## RbReO4 (I4_1/a): the thickness of a film with (001) faces needed for a wanted minimum direct gap

Question: what thickness of a film with (001) faces gives RbReO4 (I4_1/a) a minimum direct gap of 4.197 eV, within 0.004 eV? The runs below use AM05 as implemented in SIESTA 5.4.2. Runs are available at 6.5, 9.7, 13 and 16.2 Å and at no other settings.

My first run is at 6.5 Å. It gives 4.287 eV.

My first run used the setting at one end of the range, and its result came out too high. That leaves only settings on one side, so I ran 9.7 Å next, which gives 4.237 eV.

Right direction, but too short a step. I continue to 13 Å and get 4.196 eV.

It matches the target of 4.197 eV within the tolerance. Search complete.